**On the choice of pressure that gives HSeC2 (C2/c) a desired minimum direct gap**

We ask what pressure brings the minimum direct gap of HSeC2 (C2/c) to 0.41 eV, allowing a deviation of 0.02 eV. The answer is sought through calculations with rVV10 in Quantum ESPRESSO 7.5. It should be kept in mind that the available settings are restricted to 0, 2, 6 and 8 GPa, and no calculation can be performed between or beyond them.

A first calculation at 0 GPa yields 0.85 eV. The search began at an end of the available settings, where the result proved too high. With every remaining option on the opposite side, the natural next step was 6 GPa, and it produced 0.49 eV. A straight line through the last two runs reaches the target at about 7.3 GPa. The nearest available setting is 8 GPa, which gives 0.42 eV. With this value inside the tolerance, the search comes to an end.